My aim in this section is to find the strain along [0001] under uniaxial stress at which Al4Ir2Ru2Mo (P3m1) attains a density of states near the Fermi level of 0.68 states/eV per atom, to within 0.01 states/eV per atom. The calculations were done with LDA, using VASP. The available data are limited to the settings -1.5, 0, +1.5 and +3 %.

The first run, at 0 %, gives 0.75 states/eV per atom. Being above the target, this result calls for a second run to establish the direction. At +1.5 % I obtain 0.71 states/eV per atom. A linear estimate from the last two results places the target near +2.6 %. I therefore ran at +3 %, the closest setting available, which gives 0.69 states/eV per atom. This meets the target of 0.68 states/eV per atom within the tolerance, which concludes the search.

The table below lists all the runs described above, in the order in which I made them.

| strain (%) | DOS within 0.2 eV of the Fermi level (states/eV per atom) |
|---|---|
| 0 | 0.75 |
| 1.5 | 0.71 |
| 3 | 0.69 |